The aim is to find which of 12 crystals that contain arsenic has an elastic constant C44 of 20 GPa, to within 2 GPa. The elastic constant C44 is calculated for one candidate at a time with PBEsol in VASP. The candidates and their volume per atom, taken from earlier calculations, are shown below.

\begin{tabular}{lrr}
\hline
candidate & structure & volume per atom (Å³) \\
\hline
Ca3AsCl3 & Pm-3m & 26.33 \\
HfTiAsC & P4/mmm & 15.02 \\
B3SbAs2 & I-4m2 & 15.01 \\
Ga4InAs5 & I-4m2 & 23.73 \\
BaBiAsO6 & P312 & 15.44 \\
RbZn4As3 & P4/mmm & 21.81 \\
Ga4SbAs3 & P6\_3mc & 24.08 \\
SrSn2As2 & R-3m & 27.13 \\
Ga5InAs6 & P31m & 23.51 \\
AlGa2InAs4 & I-42m & 24.04 \\
Al4AsP3 & P-43m & 21.05 \\
GaInSbAs & P3m1 & 28.41 \\
\hline
\end{tabular}

Among crystals that contain arsenic, a larger volume per atom has mostly gone with a lower elastic constant C44 in earlier results. The search uses this to pick the next candidate.

Ga5InAs6 is tried first and gives 32 GPa. As the result is too high, the search moves to a larger volume per atom, choosing Ca3AsCl3 (26.33 Å³). This gives 20 GPa. That matches the target of 20 GPa, and the search stops after two runs.